# Search for the biaxial strain in the (0001) plane at which LaAgSO (P3m1) reaches a given minimum direct gap

Task: find the biaxial strain in the (0001) plane at which the minimum direct gap of LaAgSO (P3m1) reaches 0.294 eV, within 0.010 eV. Each run calculates the minimum direct gap with PW91 in SIESTA. Crystal structures come from a prior relaxation with PBE. Each run must use one of the following settings: -0.8, 0, +0.8 and +1.6 %.

The first run, at 0 %, gives 0.260 eV.
The value is too low. With only one run the direction is unknown, so the next run probes +0.8 % and gives 0.319 eV.
Neither of the neighbouring settings 0 % and +0.8 % gives a result within the tolerance, although 0.294 eV lies between their results. The nearer result is that of +0.8 %, 0.319 eV. The target would be reached at about +0.46 % on a straight line between them.